Task: among 12 crystals of space group I-42d, find one with a formation energy of -1.4859 eV/atom (tolerance 0.0600 eV/atom). Method: RPA@r2SCAN, in VASP, one candidate per run. Structural relaxation was done separately, with r2SCAN. Already available for all candidates is the mean atomic mass:

```
candidate	mean atomic mass (u)
NaBO2	16.4
SiS2	30.7
BSi2As	35.5
GaAlN2	31.2
Al2CO	20.5
B2CS	16.4
CuAsN2	41.6
AgPN2	41.7
B2SeC	28.2
AuBS2	68.0
SiPbP2	74.3
SiSnP2	52.2
```

Earlier results for crystals of space group I-42d show that those with a higher mean atomic mass mostly have a higher formation energy. This guides the choice among the candidates.

First candidate: SiPbP2, with a formation energy of -0.0353 eV/atom. Above the target, so the choice moves to a lower mean atomic mass. CuAsN2 (41.6 u) gives 0.3863 eV/atom. With CuAsN2, the result moved away from the target. The rule of thumb fails here, so mean atomic mass is not the only factor. The search continues. Since the last result is too high, the next candidate has a lower mean atomic mass: NaBO2, at 16.4 u, giving -2.4154 eV/atom. Estimate (straight line, last two results): mean atomic mass of 24.8 u. Remaining candidate closest to it: B2SeC, 28.2 u. Result: -0.0324 eV/atom. Linear estimate from the last two results: mean atomic mass about 21.0 u. Closest remaining candidate: Al2CO, at 20.5 u. Result: -1.4974 eV/atom. The target is -1.4859 eV/atom, and this crystal meets it. Total: five runs.